Which biaxial strain in the (001) plane puts the mean nearest-neighbour distance of Mg4Te2SeS (P-42m) where we want it

To find the biaxial strain in the (001) plane that brings the mean nearest-neighbour distance of Mg4Te2SeS (P-42m) to 2.5766 Å (within 0.0005 Å), I ran a series of PBEsol calculations with VASP. The choice is limited to -1, -0.5, 0, +0.5 and +1 %, so any answer has to be one of those.

At 0 % the result is 2.5732 Å. The value so far is too low. Since stretching a crystal usually moves its atoms apart, the next setting to try is +1 %, and that gives 2.5781 Å. Drawing a straight line through the last two points puts the target near +0.69 %. The closest setting I can use is +0.5 %, and it gives 2.5757 Å. No setting hits the target. The neighbouring settings +0.5 % and +1 % give results on either side of 2.5766 Å, but neither is within the tolerance. The closer one is +0.5 %, with 2.5757 Å. A straight line between the two results reaches 2.5766 Å at about +0.69 %.